We seek the biaxial strain in the (100) plane for which the calculated band gap of ZrPtS4 (P2/m) equals 0.516 eV within 0.020 eV. All runs use PBE+D3(BJ) in the unnamed code. For this question, the available settings are -4.5, -3, -1.5 and 0 % only.

The first run, at −1.5 %, gives 0.553 eV. This is too high. One run does not show which direction to take, so a second run is made at −4.5 %, giving 0.250 eV. Between −4.5 % and −1.5 % the value passes the target. The next run, at −3 %, yields 0.452 eV. Neither −3 % nor −1.5 % gives a result within the tolerance, although these neighbouring settings bracket the target of 0.516 eV. Of the two, −1.5 % is closer, with 0.553 eV. Interpolating linearly between them gives about −2.0 % for the target.